The question is at which strain along [010] under uniaxial stress the mean nearest-neighbour distance of CoWP (Pnma) reaches 2.230 Å, within 0.001 Å. Calculations with PBEsol in VASP are used to answer it. Calculations are available only at 0, +1, +2 and +3 %.

A first run at 0 % gives 2.236 Å. The opening run, at an outermost setting, returned a value above the target. All remaining candidates lie on one side of it. The search continues with +2 %, which gives 2.225 Å.

A linear estimate based on the two most recent runs gives about +1.1 %. The nearest setting available is +1 %, and the result there is 2.230 Å. With this value the target is reached within the tolerance. The search is complete.

Table 1 gathers the runs described in this section. Each row corresponds to one run, in the order performed.

```
strain (%)  mean nearest-neighbour distance (Å)
0                                         2.236
2                                         2.225
1                                         2.230
```